## Search among films with (110) faces for a target ionisation energy

The aim is to find, among 10 films with (110) faces, one with an ionisation energy of 3.37 eV ± 0.20 eV. Candidates are calculated one by one with r2SCAN+D3(BJ)-ATM in the unnamed plane-wave code. For each candidate, the band gap from earlier calculations is shown in the table.

| candidate | crystal structure | film | band gap (eV) |
|---|---|---|---|
| Sc4InN5(110) | I4/mmm | 4.5 Å | 1.482 |
| K2NaAlF6(110) | Fm-3m | 11.5 Å | 6.425 |
| SnO2(110) | Pbcn | 3.7 Å | 2.282 |
| KF(110) | rock salt | 15.0 Å | 5.514 |
| HfSiO4(110) | I4_1/amd | 11.6 Å | 5.176 |
| ScAlN2(110) | P4/mmm | 6.4 Å | 1.731 |
| YSc2N3(110) | – | 9 Å, Y at the surface | 0.419 |
| K2O(110) | antifluorite | 6.7 Å | 1.324 |
| HC2N3(110) | Cmc2_1 | 3.9 Å | 2.890 |
| ThSiO4(110) | I4_1/amd | 7.6 Å | 4.624 |

Earlier results for films with (110) faces show that those with a larger band gap mostly have a higher ionisation energy. This guides the choice.

1. A first calculation on KF(110) gives 5.93 eV.
2. The value is above the target, so we pick a smaller band gap. HC2N3(110) has 2.890 eV and gives 6.64 eV.
3. HC2N3(110) did not follow the expected trend. Its result moved away from the target, so the band gap does not explain everything. The search continues. To bring the value down, a crystal with a smaller band gap is chosen. This is YSc2N3(110) (0.419 eV), which gives 3.24 eV.

This crystal matches the target. No further candidates are needed.